The question was which of these 9 crystals that contain ruthenium reaches a density of states near the Fermi level of 1.4 states/eV per atom, give or take 0.1 states/eV per atom. I worked through them one by one with r2SCAN in the unnamed plane-wave code. The crystal structures I started from were relaxed with PBEsol. For guidance I used the known mean atomic mass of each candidate, given in this table.

```
candidate   structure  mean atomic mass (u)
Al5Cu3Ru2        C2/m                 52.77
TiTaRu2        P4/mmm                107.74
CoNiRuSi6        P3m1                 43.02
TaNbRu2        P4/mmm                119.00
HoRu2Sn2       I4/mmm                120.90
Fe2Ni3Ru3        Pmmm                 73.87
CoRuSiGe         P2_1                 65.18
NiPd2RuGe2      P-4m2                 86.31
Al2RuBiO6          R3                 46.00
```

I chose with one rule in mind: for crystals that contain ruthenium, earlier results show the mean atomic mass and the density of states near the Fermi level mostly rise together, so a higher mean atomic mass points to a higher density of states near the Fermi level.

For NiPd2RuGe2, my first calculation, I got 0.7 states/eV per atom. As the last result was too low, the search moved to a higher mean atomic mass and took HoRu2Sn2 (120.90 u), giving 1.4 states/eV per atom. So this one fits, and I did not need to look further.